Sought is the crystal among 8 crystals with the zinc-blende structure with a minimum direct gap of 4.470 eV, within 0.200 eV. The minimum direct gap is calculated one candidate at a time with B3PW91 in PySCF 2.15.1. Relaxation of the crystal structures had been carried out with PBE in advance. The candidates are listed with their known mean atomic mass.

```
candidate  mean atomic mass (u)
ZnS                          49
GaP                          50
AlP                          29
SiC                          20
AlN                          20
InP                          73
GaAs                         72
GaN                          42
```

In choosing among the candidates, use is made of the observation that, for crystals with the zinc-blende structure, a higher mean atomic mass mostly goes with a smaller minimum direct gap.

The first candidate is GaP, with a minimum direct gap of 2.733 eV.

Since the value is too low, AlP is calculated next for its lower mean atomic mass of 29 u. The result is 4.453 eV.

The crystal sought is thus identified after two runs.